Among 10 crystals that contain copper, the task is to find one with a maximum zone-centre phonon frequency without LO shift of 243 cm⁻¹, within 10 cm⁻¹. The maximum zone-centre phonon frequency without LO shift is calculated with PET-OMat-S in UPET, one candidate at a time.

From earlier calculations, the mean nearest-neighbour distance is already known for each candidate. The values are as follows.

\begin{tabular}{lr}
\hline
candidate & mean nearest-neighbour distance (Å) \\
\hline
CuAg11Sn4 (Amm2) & 2.9290 \\
MgCuO2 (R-3m) & 2.1241 \\
CoCu (Cmme) & 2.4139 \\
Cu2Ag3PdSn2 (Pm) & 2.8101 \\
CuRu7 (P4/mmm) & 2.6215 \\
BaHfCuO4 (I4mm) & 2.1003 \\
CuAuBr2 (P3m1) & 2.4609 \\
Co9Cu5 (P3m1) & 2.4634 \\
RbInCuN2 (P-4m2) & 2.3538 \\
MgCu2SnTe4 (I-4) & 2.6552 \\
\hline
\end{tabular}

Earlier results for crystals that contain copper show that those with a larger mean nearest-neighbour distance mostly have a lower maximum zone-centre phonon frequency without LO shift. This guides the choice of candidates. The search begins with Co9Cu5. Its maximum zone-centre phonon frequency without LO shift is 296 cm⁻¹. This is too high, so the next candidate has a larger mean nearest-neighbour distance: CuRu7, whose mean nearest-neighbour distance is 2.6215 Å. It gives 236 cm⁻¹. That value is close enough to 243 cm⁻¹, so this crystal is the one sought, found after two runs.